# Worked exercise: finding the pressure that gives MnNi6Pt (P4/mmm) a chosen volume per atom

Problem: at which pressure does the volume per atom of MnNi6Pt (P4/mmm) reach 11.57 Å³, within 0.05 Å³? We answer this with calculations using MACE-MPA-0 in MACE. Only the settings 0, 5, 10 and 20 GPa are available for the calculations.

A first calculation at 0 GPa yields 11.82 Å³. We have a value that is too high. It is known that pressure lowers the volume per atom. That points the search toward 5 GPa. With 5 GPa we obtain 11.54 Å³. That is close enough to 11.57 Å³. No further run is needed.